**Determination of the strain along [001] under uniaxial stress at which ZrHf3S8 (C2/m) attains a target volume per atom**

The question addressed was at which strain along [001] under uniaxial stress the volume per atom of ZrHf3S8 (C2/m) attains 21.534 Å³, within 0.020 Å³. It was answered by PBE+D3(BJ) calculations performed with GPAW. The accessible settings are restricted to -0.8, 0, +0.8 and +1.6 %, and no runs are possible at any other value.

The starting point was +0.8 %, for which 21.770 Å³ was found. So far the result is too high. It is known that stretching a crystal usually gives it more volume. Accordingly, -0.8 % is chosen as the next setting, and 21.542 Å³ is obtained. The target of 21.534 Å³ is thus met within the tolerance, and the search is ended after two runs.